Target: a band gap of 2.73 eV (tolerance 0.02 eV) for La2WO6 (R-3), adjusted through the biaxial strain in the (0001) plane. Method: optB86b-vdW, VASP. The structures used in these calculations had previously been relaxed with PBE. Within this data set, the setting takes the values -1.5, 0, +1.5 and +3 % only.

The search starts at 0 %, with a result of 2.93 eV.

As the value is above the target and its dependence on the setting is not yet known, a further run was made at +3 %, yielding 2.74 eV. The deviation from the target of 2.73 eV is within the tolerance, and the search ends after two runs.